Finding the biaxial strain in the (100) plane that gives Si3Ge (Fmm2) the wanted density

Which biaxial strain in the (100) plane gives Si3Ge (Fmm2) a density of 2.945 g/cm³, within 0.009 g/cm³? Calculations with PBE in GPAW 26.7.0 settle this. Only -2, -1, 0, +1 and +2 % are available as settings for the runs.

We begin with 0 %, which gives 2.895 g/cm³.
The current value is too low. Physics tells us that stretching a crystal usually lowers its density. On that basis we pick -1 % next and get 2.940 g/cm³.
That is close enough to the target of 2.945 g/cm³, and the search ends.